This report tracks a search: we vary the biaxial strain in the (010) plane for Lu2TaNbO8 (P2) until its mean nearest-neighbour distance reaches 1.967 Å within 0.001 Å, calculating with PBE in the unnamed code. At present the workflow accepts just the settings -2.4, -1.2, 0, +1.2 and +2.4 %.

The first run, at 0 %, gives 1.975 Å.
The current value is too high, and stretching a crystal usually moves its atoms apart. The next run therefore uses -1.2 % and returns 1.967 Å.
That meets the tolerance, and the search for 1.967 Å ends here.